Here we look for a biaxial strain in the (001) plane that brings the density of ZrHfO4 (P2_1) to 8.08 g/cm³. The tolerance is 0.01 g/cm³. The runs use CHGNet 0.3.0+D3(BJ) in the chgnet package. Keep the available settings in mind. They are -3.6, -2.4, -1.2 and 0 %, and nothing in between.

At -2.4 %, the first run gives 7.99 g/cm³.

The last value was too low. Since stretching a crystal usually lowers its density, the right move is toward -3.6 %. The result there is 8.08 g/cm³.

The search ends here, after two runs, since this result meets the target within the tolerance.